At which biaxial strain in the (001) plane does the density of Hf4TiN5 (I4/mmm) come to 12.826 g/cm³, within 0.020 g/cm³? We answer this with LDA runs in SIESTA 5.4.2. The setup allows runs at -0.5, 0, +0.5 and +1 % and at no other settings.

At +1 % the calculation returns 12.560 g/cm³. So far the value is too low, and stretching a crystal usually lowers its density. This points to +0.5 % as the next setting. It gives 12.661 g/cm³.

From the last two runs a straight line gives roughly -0.32 %. We take -0.5 % as the nearest setting. Result: 12.865 g/cm³. The target lies between the results at -0.5 % and +0.5 %, so we run next at 0 %, between them. It gives 12.765 g/cm³. The target of 12.826 g/cm³ lies between the results for -0.5 % and 0 %, which are neighbouring settings, but neither result falls within the tolerance. The closest is -0.5 %, with 12.865 g/cm³. A straight line between the two results reaches the target at about -0.31 %. The search ends without a match.

The following table collects the runs above in chronological order.

| strain (%) | density (g/cm³) |
|---|---|
| 1 | 12.560 |
| 0.5 | 12.661 |
| -0.5 | 12.865 |
| 0 | 12.765 |